The task here is to pick out, from 12 crystals that contain nitrogen, one with a Young's modulus of 123.04 GPa to within 8.00 GPa. The Young's modulus is calculated one crystal after another, using SevenNet-l3i5 in SevenNet.

For each candidate, the formation energy from earlier calculations is as follows.

```
candidate   structure  formation energy (eV/atom)
GaInP2N4O2         P1                       −0.68
ScAlGaN3         Cmcm                       −1.01
Si2GeSn3N8         C2                       −0.18
HfSi4PbN8          P1                       −0.64
Al2GaInN4        P3m1                       −0.75
ZrHf4CN4          R3m                       −1.65
Zr3VMo2N6        P3m1                       −0.92
HfTi3CN3         P4mm                       −1.58
CdGeN2           P3m1                        0.29
Ti4Cr3N7         C2/m                       −1.18
HfTi2N3        P2_1/m                       −1.76
Ge3Sn3N8          P-6                        0.12
```

Earlier results for crystals that contain nitrogen show that those with a higher formation energy mostly have a lower Young's modulus. That guides which candidate to try.

Candidate 1 is HfTi2N3, with a Young's modulus of 337.64 GPa. The result is above the target, so the next candidate should have a higher formation energy. Ge3Sn3N8 has 0.12 eV/atom and comes out at 134.43 GPa. The last two results, joined by a straight line, point to a formation energy of about 0.23 eV/atom. Among the candidates left, CdGeN2 is nearest, with 0.29 eV/atom, and gives 122.34 GPa. That is the one. Finished after three runs.